# Searching among point defects in crystals that contain sulfur for a chosen substitution energy

Which of 13 point defects in crystals that contain sulfur has a substitution energy of -0.45 eV, within 0.10 eV? To answer this, SevenNet-0 calculations are run in SevenNet on one candidate after another.

The change in volume per atom of each candidate, known from earlier calculations, is listed in the table below.

```
candidate	crystal structure	defect	change in volume (%)
Co9S8	Fm-3m	Ni-doped, cell of 34 atoms	0.5
Li4SiGeS6	Cm	Mg-doped, cell of 36 atoms	0.1
Zn3CdSeS3	P3m1	Mg-doped, +3% biaxial strain in the (0001) plane, cell of 32 atoms	0.4
Li5CuSO2	P4/mmm	Cl-doped, cell of 36 atoms	0.1
LaCuSO	P4/nmm	As-doped, cell of 32 atoms	1.1
Cu2ZnSnS4	I-4	Na-doped, cell of 32 atoms	1.9
Zn3SeS2	R3	Al-doped, cell of 24 atoms	0.5
Cu2GeS3	Imm2	Se-doped, cell of 30 atoms	1.1
MgCdS2	R-3m	Al-doped, cell of 28 atoms	-1.2
SnSeS	Imma	Bi-doped, cell of 24 atoms	2.8
Re3MoTe4S4	R3m	Al-doped, cell of 48 atoms	0.3
AlAgS2	P3m1	Cd-doped, cell of 36 atoms	2.0
In2CS	P3m1	Ti-doped, +1% biaxial strain in the (0001) plane, cell of 36 atoms	-0.7
```

For point defects in crystals that contain sulfur, it is known from earlier results that the change in volume per atom and the substitution energy mostly rise together: those with a larger change in volume per atom tend to have a higher substitution energy. This served as a guide in choosing.

For Cd-doped AlAgS2, the first candidate, the substitution energy is 2.07 eV. This is too high, so a crystal with a smaller change in volume per atom is tried next: Ti-doped In2CS, whose change in volume per atom is -0.7 %. It gives -1.96 eV. By a linear estimate from the last two runs, the target lies at a change in volume per atom of about 0.3 %. The calculation for the nearest remaining candidate, Al-doped Re3MoTe4S4 with 0.3 %, gives 0.70 eV. As this is above the target, the next candidate is Mg-doped Li4SiGeS6, whose change in volume per atom of 0.1 % is smaller. Its calculation yields -0.46 eV. Since this lies within the tolerance, the crystal in question is the one sought, and the search stops after four runs.